**Which of the crystals of three elements has the wanted minimum direct gap**

Target: a minimum direct gap of 4.329 eV, within 0.100 eV. Candidates: 16 crystals of three elements. Each is calculated in turn with PBEsol in CP2K. Atomic positions and cells were first relaxed with LDA. The table lists the known mean atomic mass for each candidate.

```
candidate  structure  mean atomic mass (u)
ZrGeO4          Pmmn                    38
Al3Sb2As        Imm2                    67
ZnSnO3           R-3                    46
ZrHfO4          Pmmn                    56
ZrSiO4          Pmmn                    31
Li8TiO6       P6_3cm                    13
ZrTiO4          Pmmn                    34
WMoO6         P6/mmm                    47
AlGaO3          C2/m                    29
TaNbO5            Pm                    51
TiWO5           I4mm                    45
Al3As2P        I-4m2                    44
Si2GeN4           Pm                    26
LaNbO4         P-4m2                    49
MgZnSe2       P6_3mc                    62
LiNbO3           R3c                    30
```

Earlier results for crystals of three elements suggest that a higher mean atomic mass usually comes with a smaller minimum direct gap. The search uses this.

Starting with LiNbO3 gives 3.513 eV. The result falls short of the target, so a crystal with a lower mean atomic mass follows. Si2GeN4, with 26 u, gives 4.067 eV. Too low. Next comes Li8TiO6, with a lower mean atomic mass of 13 u. Result: 4.407 eV. That matches 4.329 eV within the tolerance. The search stops after three runs.